We ask at which biaxial strain in the (0001) plane the density of Bi3Te2Se (P3m1) reaches 8.36 g/cm³, within 0.01 g/cm³, and answer with PBE+D3(BJ) calculations in the unnamed plane-wave code. Runs are available at -2.4, -1.6, -0.8 and 0 % and at no other setting.

The first run, at -1.6 %, gives 8.41 g/cm³.

The value so far is too high. Since stretching a crystal usually lowers its density, the search moves to -0.8 %, which gives 8.36 g/cm³.

That meets the target of 8.36 g/cm³ within the tolerance, and the search stops after two runs.